Here we search 11 crystals that contain nitrogen for a minimum direct gap of 6.16 eV within 0.20 eV. We run revPBE+D3(BJ) calculations in CP2K, one candidate after the other.

For each candidate, the volume per atom is known from previous calculations. We list these values first.

```
candidate  structure  volume per atom (Å³)
AlB3N4          Imm2                   9.3
GaN         wurtzite                  11.6
Ge2N2O        Cmc2_1                  13.7
AlN         P6_3/mmc                   9.5
BN          wurtzite                   5.8
BN         rock salt                   5.2
ZnSiN2          P3m1                  10.4
Al6As2PN3         Cm                  14.7
GaN        rock salt                   9.5
Si3N4          Fd-3m                   8.1
AlN        rock salt                   8.0
```

Earlier results for crystals that contain nitrogen show that those with a larger volume per atom mostly have a smaller minimum direct gap. We use this to guide the choice. For BN (wurtzite), our first candidate, the calculation gives 8.36 eV. Too high. We therefore choose AlN (rock salt), with a larger volume per atom of 8.0 Å³, and obtain 6.20 eV. That is within the tolerance, so this crystal is the one we wanted.